# The biaxial strain in the (001) plane required for a chosen mean nearest-neighbour distance in ZrVC2 (P4/mmm)

Find the biaxial strain in the (001) plane for which the mean nearest-neighbour distance of ZrVC2 (P4/mmm) is 2.202 Å, to within 0.003 Å. The mean nearest-neighbour distance comes from PBE calculations in VASP 6.6.1. The available settings are -1.5, 0, +1.5 and +3 %. There are no runs at any other setting.

The first run is at +1.5 % and gives 2.196 Å.

That is too low, and one run does not tell us which way to go. So a second run at +3 %: it gives 2.183 Å.

Wrong direction. We go to 0 %, on the other side, and get 2.210 Å.

Between 0 % and +1.5 % there is no further setting, and the target of 2.202 Å lies between their results. Neither is close enough. The nearest is +1.5 % with 2.196 Å, and a straight line through the two results crosses 2.202 Å at about +0.9 %.